# The band gap of Cd3Te2S (Cm) as a function of the pressure

For Cd3Te2S (Cm), the goal is a band gap of 0.199 eV within 0.005 eV, and optB88-vdW calculations in SIESTA are used to find the pressure that achieves it. Because the runs could be performed only at 0, 0.5, 1 and 2 GPa, the search for the wanted value is restricted to these settings.

The first run, at 0 GPa, gives 0.178 eV.

With the first run at a limit of the range and its value too low, the search could move in one direction only. It turned next to 1 GPa, and the result was 0.224 eV.

From the last two runs, a linear estimate puts the target at roughly 0.46 GPa. At 0.5 GPa, the closest setting available, the result is 0.202 eV.

The result falls within the tolerance, which ends the search after three runs.